Among 8 crystals of three elements, which one has an effective hole mass of 2.785 mₑ (within 0.100 mₑ)? We compute candidates singly with PBEsol+D3(BJ) in SIESTA. We take the crystal structures from an earlier relaxation with LDA. The table below lists the band gap for each candidate, taken from earlier calculations.

| candidate | structure | band gap (eV) |
|---|---|---|
| AlGa4As5 | R3m | 0.92 |
| AlGa4Sb5 | R3m | 0.39 |
| Si2SnO6 | C2 | 3.42 |
| AlGa4P5 | R3m | 1.42 |
| MgSn2I6 | P-31m | 1.12 |
| MgSn2Br6 | P-31m | 1.53 |
| Si2CO6 | C2 | 6.36 |
| AlGa4N5 | R3m | 2.29 |

To choose candidates, we use a trend from earlier results: among crystals of three elements, a larger band gap mostly comes with a larger effective hole mass. The search begins with MgSn2I6 and obtains 0.401 mₑ. Since the value is too low, we choose Si2SnO6, with a larger band gap of 3.42 eV, and obtain 2.829 mₑ. The result satisfies the target 2.785 mₑ, so the search ends here. It takes two runs.